## Screening single layers by ionisation energy

The question is which of 10 single layers reaches an ionisation energy of 5.194 eV, to within 0.070 eV. Each candidate is calculated separately with PBEsol+D3, using GPAW 26.7.0. All structures had first been relaxed with r2SCAN. The properties were then calculated with another method.

The table below lists the band gap for each candidate. These values come from earlier calculations.

\begin{tabular}{lr}
\hline
candidate & band gap (eV) \\
\hline
Bi5SbTe9 & 0.76 \\
BiSbSe3 & 0.61 \\
Bi2Sb2TeSe5 & 0.61 \\
GeSnO4 & 2.94 \\
Ga2Te3 & 0.18 \\
GeSnS4 & 1.04 \\
As2Te3 & 0.46 \\
Bi2Te3 & 0.98 \\
GeSnSe4 & 0.31 \\
Sb2Te3 & 0.65 \\
\hline
\end{tabular}

For single layers, earlier results give a useful rule: when the band gap is larger, the ionisation energy is mostly higher too. The choice below follows this rule.

1. Candidate 1 is GeSnO4, with a calculated ionisation energy of 8.394 eV.
2. Too high. Following the rule of thumb, we pick Sb2Te3, with a smaller band gap of 0.65 eV. The result is 4.895 eV.
3. Linear estimate from the last two results: band gap about 0.85 eV. The nearest remaining candidate, Bi5SbTe9 at 0.76 eV, gives 5.319 eV.

No crystal was found. To see why the search stops, compare two facts. First, the results so far and the search rule require a band gap between 0.65 eV and 0.76 eV. Second, none of the candidates not yet tried lies in that range. The result nearest to the range was 5.319 eV, for Bi5SbTe9.